This search looks for the strain along [100] under uniaxial stress that gives Ba2SrTi3O9 (Cmmm) a volume per atom of 12.429 Å³, to within 0.010 Å³. Each run is an r2SCAN calculation in VASP 6.6.1. The possible settings are -1.2, 0, +1.2 and +2.4 %. Values between them were not calculated.

A first calculation at 0 % yields 12.514 Å³.

The result so far was too high. Since stretching a crystal usually gives it more volume, the next run used -1.2 %. It gave 12.433 Å³. This is within the tolerance, and the search ended.